# Target minimum direct gap for InP (zinc blende): search over shear strain between [110] and [001]

Using Quantum ESPRESSO with PBEsol, we vary the shear strain between [110] and [001] for InP (zinc blende) until its minimum direct gap comes to 0.428 eV, within 0.007 eV. Runs are possible only at 0, +1.2, +2.4 and +3.6 %, so the answer is limited to these settings.

The first run, at +2.4 %, gives 0.472 eV.

The first value is too high, and one point gives no direction. The run at 0 % returns 0.558 eV.

From the last two runs, a linear estimate gives +3.6 %. At +3.6 %, the closest available setting, the result is 0.425 eV.

That meets the target of 0.428 eV within the tolerance. The search ends after three runs.